Search among crystals of four elements for a crystal with a given volume per atom

Calculations with PET-MAD-S 1.6+D3(BJ) in UPET were run on one candidate at a time to find which of 12 crystals of four elements had a volume per atom of 22.7 Å³, within 0.7 Å³. The table below gives the known mean atomic mass of each candidate.

```
candidate	structure	mean atomic mass (u)
AlGaAg2S4	I-4	55.09
InAgTeS	I2_12_12_1	95.59
In6TeSe2S3	Cm	89.22
Zn2Hg2SeS3	R3m	88.39
InH4NF4	I4/mcm	20.89
CsRb2ScF6	I4/m	46.28
ZrHfSe2O2	Pmm2	76.61
Y6AlGaN8	C2/m	46.39
BaMgC2O6	R-3m	28.17
WMoSeS3	Cm	75.82
Zn2Hg2TeSe3	Pm	112.06
Cs2AgBiCl6	I4/mmm	79.54
```

Candidates were picked using a trend seen in earlier results for crystals of four elements, where those with a higher mean atomic mass mostly showed a larger volume per atom. Starting with AlGaAg2S4, the result was 21.0 Å³. The result was below the target, so the next candidate had a higher mean atomic mass. This was WMoSeS3 (75.82 u), which gave 18.5 Å³. WMoSeS3 went against the expected trend, moving the result away from the target. Since mean atomic mass did not account for this alone, the search continued. To bring the value up toward the target, InAgTeS was taken next for its higher mean atomic mass of 95.59 u. The result was 28.2 Å³. A straight line through the last two results put the target at a mean atomic mass of about 84.38 u. Of the remaining candidates, Zn2Hg2SeS3 came nearest, with 88.39 u, and it gave 23.1 Å³. This crystal met the tolerance, and the search ended with it. In total, four runs were made.